I wanted to find the strain along [010] under uniaxial stress at which the effective hole mass of Lu2ScAlO6 (C2/m) reaches 1.08 mₑ, within 0.01 mₑ, using PBEsol calculations in VASP. The available settings are limited to -3, -1.5, 0, +1.5 and +3 %, and I have no runs at any other value.

The first run, at 0 %, gave 1.20 mₑ. The value is above the target. To find the direction, I tried +1.5 %, which gave 1.26 mₑ. From a straight line through the last two runs I expected the target near -3.0 %. The run at -3 %, the nearest setting, gave 1.08 mₑ. The result lies within the tolerance of the target, so no further runs are needed.